At what pressure does the lattice parameter c of Ga2Cu2Se3S (C2) come to 5.4642 Å, within 0.0040 Å? Calculations with PBEsol in the unnamed code will settle this. We should keep in mind that runs can only be made at the following settings: 0, 1, 2, 3 and 4 GPa.

The first run, at 2 GPa, gives 5.4425 Å. The value so far is too low. Since pressure usually shortens the lattice parameters, the next setting should lie on the side this indicates, and so we take 0 GPa, which gives 5.4882 Å. If we draw a straight line through the last two points, it meets the target near 1.1 GPa. We take 1 GPa, the closest setting we have, and obtain 5.4642 Å. With this the target of 5.4642 Å is reached within the tolerance, and the search ends after three runs.